Calculations with PBEsol in VASP are used to find a share of Zn replaced by Hg for ZnTe (zinc blende). At that setting, the linear thermal expansion coefficient at 300 K should equal 5.6 ×10⁻⁶/K within 0.1 ×10⁻⁶/K. Calculations are available only at the following settings: 0, 25, 50, 75 and 100 %.

A first calculation at 75 % yields 6.7 ×10⁻⁶/K. The value is too high, but one run gives no direction. A further run at 50 % is needed. It yields 7.3 ×10⁻⁶/K.

The value moved away from the target. We therefore turn to 100 %, on the opposite side. The result is 5.6 ×10⁻⁶/K. The target of 5.6 ×10⁻⁶/K is thus met. The search required three runs.